Which biaxial strain in the (010) plane gives Ti3NbO8 (P2/m) a volume per atom of 10.6 Å³, to a tolerance of 0.1 Å³? Runs with vdW-DF-cx in SIESTA settle the question. Only the settings -1, 0, +1 and +2 % may be used for the runs.

The initial run is made at 0 % and gives 10.8 Å³. The last value was too high, and stretching a crystal usually gives it more volume. Accordingly, −1 % is tried next and yields 10.6 Å³. That result lies within the tolerance, and the search is complete.